Let's find which of 11 crystals that contain aluminium reaches a volume per atom of 11.048 Å³, within 0.600 Å³. The volume per atom of each candidate comes from SevenNet-l3i5 in SevenNet 0.13.0, one at a time. Here's the mean atomic mass of each candidate, known before we start.

| candidate | structure | mean atomic mass (u) |
|---|---|---|
| La3AlGa2O9 | P-3m1 | 48.48 |
| Sc4AlN5 | R-3m | 27.68 |
| La2LuAlO6 | P4/mmm | 57.58 |
| AlNi3 | Cu3Au type | 50.77 |
| Sc3Al4GaO12 | R3 | 25.23 |
| Al3CoCu2 | Fmm2 | 44.50 |
| V6AlSn | Pm-3 | 56.42 |
| LuAl2BiO6 | P4/mmm | 53.39 |
| AlAgSe2 | I-42d | 73.20 |
| AlGa2In2As5 | Cm | 77.07 |
| ScAlN2 | R-3m | 24.99 |

So for crystals that contain aluminium, the earlier results suggest a rule: when the mean atomic mass is higher, the volume per atom is mostly larger too. We use that to pick candidates.

First we calculate Al3CoCu2. The result is 13.435 Å³. Too high. We go to a lower mean atomic mass and take Sc4AlN5, whose mean atomic mass is 27.68 u. That gives 10.901 Å³. So this crystal is the match, and the search ends after two runs.